This entry looks for a maximum atomic spin moment of 4.006 μB, to within 0.100 μB, among 9 crystals that contain oxygen, calculating one candidate at a time with r2SCAN+D3(BJ) in VASP.

Volumes per atom for each candidate, from earlier calculations:

| candidate | structure | volume per atom (Å³) |
|---|---|---|
| CuPbH12N2O6 | P-1 | 7.775 |
| Al2CuO4 | spinel | 9.304 |
| CuGeH12N2O6 | P-1 | 6.938 |
| CuH4Cl2O2 | Pmna | 11.783 |
| Nd2TeO2 | P-3m1 | 20.735 |
| Cd2FeClO3 | P4/nmm | 13.758 |
| MoO2 | fluorite | 9.916 |
| CuSiO3 | Pmma | 11.211 |
| Ca2FeClO3 | P4/nmm | 14.163 |

Guiding the choice: in earlier results for crystals that contain oxygen, those with a larger volume per atom mostly had a larger maximum atomic spin moment.

1. For MoO2, the first candidate, the calculated maximum atomic spin moment is 1.824 μB.
2. Since this falls short, a candidate with a larger volume per atom is chosen: Ca2FeClO3 (14.163 Å³), which returns 3.930 μB.

Found it. This crystal meets the tolerance after two runs.